## Selecting one of the crystals that contain germanium by its formation energy

Among 16 crystals that contain germanium, we look for one with a formation energy of -2.6949 eV/atom within 0.1000 eV/atom. The formation energy is calculated for one candidate at a time with SevenNet-l3i5 in SevenNet 0.13.0.

The table below gives the volume per atom of each candidate. All values come from earlier calculations.

```
candidate	volume per atom (Å³)
Co3PdSi3Ge (Pm)	12.93
Ti3GeO8 (Immm)	10.46
Cu2AgGe (Pm)	14.69
Ir8Si7Ge (R3)	13.66
Co2Ni2SiGe3 (Pm)	13.04
ZrGeO4 (Pc)	11.01
GeSnSe2 (R3m)	26.01
Sc4AlGeC2 (P-6m2)	17.24
Si3GeC2 (Cm)	13.64
PbGeO3 (R3c)	11.83
CoPdGe (P-62m)	13.76
Pd3PtGe2Sn2 (Pm)	18.43
Hf2TaGeO8 (Pmm2)	11.31
HfRhGe (P-62m)	16.65
NbWGe4 (C2/m)	15.89
Hf4Si2GeSnO16 (P-4m2)	11.81
```

Earlier results for crystals that contain germanium show that those with a larger volume per atom mostly have a higher formation energy. This guides the choice among the candidates. The search starts with Co2Ni2SiGe3, which gives -0.3334 eV/atom. Since the value is too high, Ti3GeO8 is taken next for its smaller volume per atom of 10.46 Å³. The result is -2.6529 eV/atom. This value is within the tolerance. The search ends with this crystal, after two runs.